Among 12 crystals that contain manganese, the aim is a maximum lasting d-shell moment of 3.323 μB (tolerance 0.100 μB). Candidates are calculated one by one using PBEsol+DMFT in w2dynamics. Before the calculations, each crystal structure was relaxed with PBEsol. DMFT describes the paramagnet at 600 K.

Earlier calculations give the maximum instantaneous d-shell moment of each candidate:

```
candidate          max. instantaneous moment of a d shell (μB)
CaMnAsF (P4/nmm)                                         4.425
MnAlGe (P4/nmm)                                          2.487
CaMn2Bi2 (P-3m1)                                         3.943
Mn3Pt (P6_3/mmc)                                         2.072
Mn2AlCo (F-43m)                                          2.846
MnAl (CsCl type)                                         2.573
MnAlPt (P6_3/mmc)                                        3.639
SrMnBi2 (I4/mmm)                                         4.696
MnCo2Sn (Heusler)                                        3.670
MnCo (CsCl type)                                         3.390
Mn3B4 (Immm)                                             2.181
MnCo2Sn3 (Imma)                                          3.067
```

For crystals that contain manganese, a larger maximum lasting d-shell moment has mostly been found together with a larger maximum instantaneous d-shell moment, and the selection relies on this.

We start with MnAl, which gives 1.969 μB. Since the value lies below the target, we choose MnCo, a crystal with a larger maximum instantaneous d-shell moment (3.390 μB). It returns 3.136 μB. The last two results, joined by a straight line, point to a maximum instantaneous d-shell moment of roughly 3.521 μB. MnAlPt, with 3.639 μB, is nearest among those left and returns 3.475 μB. No remaining candidate has a maximum instantaneous d-shell moment in the expected range of 3.390 μB to 3.639 μB, a range that follows from the results and the search rule together. The search therefore stops after three runs. The closest result is 3.475 μB, for MnAlPt.